Electron affinity of SnO (P4/nmm) as a function of number of layers

Calculations with PBE+D3(BJ) in GPAW are used to find the number of layers at which SnO (P4/nmm) has an electron affinity of 2.377 eV, within 0.080 eV. Runs are possible only at the following settings: 1, 2, 3 and 4 layers.

The initial calculation is performed at 2 layers and yields 3.495 eV. A second run at 1 layer is needed, because the first value is too high and one run gives no direction. It yields 2.378 eV. This is within the tolerance, and the search ends after two runs.